**Adjustment of the work function of ZrN (rock salt) by thickness of a film with (110) faces**

The aim is to determine the thickness of a film with (110) faces for which ZrN (rock salt) attains a work function of 3.161 eV, within a tolerance of 0.020 eV. The calculations are carried out in Quantum ESPRESSO 7.5 with PBE. Calculations are available only at the following settings: 4.9, 6.5, 8.1 and 9.8 Å.

The search begins at 8.1 Å, where the result is 2.941 eV. This is below the target. Since a single run does not show which direction to take, a second run is made at 6.5 Å. It gives 2.987 eV. The direction of the last step was correct, but its size was too small. Continuing in the same direction, the run at 4.9 Å gives 3.163 eV. This lies within the tolerance around the target of 3.161 eV, and the search ends after three runs.